The question here concerns NbW3SeS7 (Pm): what strain along [100] under uniaxial stress brings its density to 7.25 g/cm³, give or take 0.01 g/cm³? Calculations with PBE+D3(BJ), carried out in VASP, provide the answer. For this question we are restricted to runs at -2, -1, 0, +1 and +2 %.

The search opens with a run at +1 %, and the result is 7.27 g/cm³. The result up to this point is too high. It is known that stretching a crystal usually lowers its density, so the setting has to be shifted accordingly, and with +2 % the calculation gives 7.22 g/cm³. The search ends without a suitable setting. The results for the neighbouring settings +1 % and +2 % lie on either side of the target of 7.25 g/cm³, but neither falls within the tolerance. The closer of the two is +1 %, with 7.27 g/cm³, and a straight line between the two results would reach the target at about +1.4 %.